Adjustment of biaxial strain in the (11-20) plane to obtain a given volume per atom in HfVPtSe6 (P3m1)

This section determines the biaxial strain in the (11-20) plane at which the volume per atom of HfVPtSe6 (P3m1) reaches 20.7 Å³, within 0.1 Å³. The question is answered by calculations with PBE+D3(BJ) in GPAW 26.7.0. For this purpose, computations are limited to the values -2, -1, 0, +1 and +2 %.

At 0 %, the first run produces a value of 21.4 Å³. It is known that stretching a crystal usually gives it more volume. As the value at this stage is too high, the search proceeds to -2 %, which gives 20.8 Å³. This result meets the target of 20.7 Å³: at -2 %, the value is 20.8 Å³. The search required two runs in total.